## Screening crystals of space group R3 that contain oxygen for a target transverse speed of sound

Using the unnamed code with PBEsol, we screen 11 crystals of space group R3 that contain oxygen one by one for a transverse speed of sound of 3.75 km/s within 0.08 km/s.

The volume per atom of each candidate is known from earlier calculations, as listed below.

```
candidate    volume per atom (Å³)
MgZnSn2O6                   11.38
MgHf2ZnO6                   11.44
Lu2MgHfO6                   12.32
AlIn3O6                     11.54
YScGa2O6                    11.20
LuAl2GaO6                    9.93
Mg2HfTiO6                   10.80
Al3InO6                      9.47
Zn4Si3GeO12                  8.69
AlGa3O6                      9.41
Lu3YO6                      13.62
```

Earlier results show that crystals of space group R3 that contain oxygen with a larger volume per atom mostly have a lower transverse speed of sound. The selection follows this trend.

1. The calculation begins with AlIn3O6 and yields 3.38 km/s.
2. Since the value lies below the target, we turn to Mg2HfTiO6, whose volume per atom is smaller at 10.80 Å³. It gives 3.78 km/s.

With this result, the crystal matching 3.75 km/s is found.